**Adjusting the pressure to obtain the required minimum direct gap in Sr2H2BrCl (P4mm)**

For Sr2H2BrCl (P4mm), the pressure is sought at which the minimum direct gap equals 2.80 eV within 0.05 eV. The search uses PBEsol as implemented in FLEUR. It should be borne in mind that the workflow permits runs at 0, 4, 8, 12 and 16 GPa alone.

Run one is made at 0 GPa and gives 3.68 eV.
The first run was made at one end of the range of settings, and its value came out too high. Only settings on one side of it therefore remain, so 8 GPa was run next, giving 3.08 eV.
A straight line through the last two runs reaches the target at about 11.7 GPa. The nearest available setting is 12 GPa, which gives 2.82 eV.
The target is reached to within tolerance, and the search ends.